Using UPET with PET-OMat-S+D3(BJ), I searched for the biaxial strain in the (0001) plane at which the density of WMoSeS3 (P3m1) comes to 6.83 g/cm³, within 0.02 g/cm³. The runs are limited to the following settings: -1.2, 0, +1.2 and +2.4 %.

Run 1 at 0 % comes out at 6.96 g/cm³.
Stretching a crystal usually lowers its density. Given that the value is too high, +2.4 % is the sensible next setting, and it gives 6.71 g/cm³.
Drawing a straight line through the last two results puts the target near +1.2 %. I ran the nearest setting, +1.2 %, and got 6.84 g/cm³.
Done. At +1.2 % the result is 6.84 g/cm³, within range of 6.83 g/cm³, after three runs.